### Finding a crystal with a set mean nearest-neighbour distance among crystals that contain lead

The task is to find which of 10 crystals that contain lead has a mean nearest-neighbour distance of 2.14 Å, within 0.04 Å. The mean nearest-neighbour distance is calculated for one candidate at a time, with r2SCAN in GPAW. Each candidate appears below with its known mean atomic mass.

| candidate | structure | mean atomic mass (u) |
|---|---|---|
| RbPbBr3 | cubic perovskite | 106.48 |
| CdPbSeS | I-4m2 | 107.66 |
| ZrTiPb2O6 | P4/mmm | 64.95 |
| Si5PbC6 | Cm | 34.97 |
| RhPbAsP | P3m1 | 104.00 |
| Si5Ge4PbC2 | Cm | 55.18 |
| ZnCdPb2As4 | I-4 | 111.48 |
| SrMg2Pb | P4/mmm | 85.86 |
| Pb8Te7Se | Fmm2 | 164.36 |
| SrSn2PbO6 | Fm-3m | 62.82 |

Among crystals that contain lead, a higher mean atomic mass mostly goes with a larger mean nearest-neighbour distance. The search uses this to pick candidates.

The search starts with Si5PbC6. The result is 1.91 Å.

The value is below the target. The next candidate should have a higher mean atomic mass. Si5Ge4PbC2 has 55.18 u, and it gives 2.14 Å.

The result matches the target of 2.14 Å within the tolerance. The search ends with this crystal.